Using UPET 0.3.1 with PET-OMAD-S, runs at several settings were made to find the pressure at which the linear thermal expansion coefficient at 300 K of Cu3Pt (Cu3Au type) is 12.04 ×10⁻⁶/K, within 0.20 ×10⁻⁶/K. Only the settings 0, 1.5, 3 and 4.5 GPa were available for the runs.

At 0 GPa, the first calculation gives 13.69 ×10⁻⁶/K. Run one used an end setting and came out too high. That leaves settings on one side only. Next is 3 GPa, which gives 11.61 ×10⁻⁶/K. The target lies between the results at 0 GPa and 3 GPa, so the next run was made at 1.5 GPa, between the two, and it gives 12.57 ×10⁻⁶/K. Neither 1.5 GPa nor 3 GPa meets the tolerance, although the target of 12.04 ×10⁻⁶/K lies between their results and the two settings are neighbours. The closest result is 11.61 ×10⁻⁶/K, from 3 GPa. Drawing a straight line between both results gives about 2.3 GPa for the target.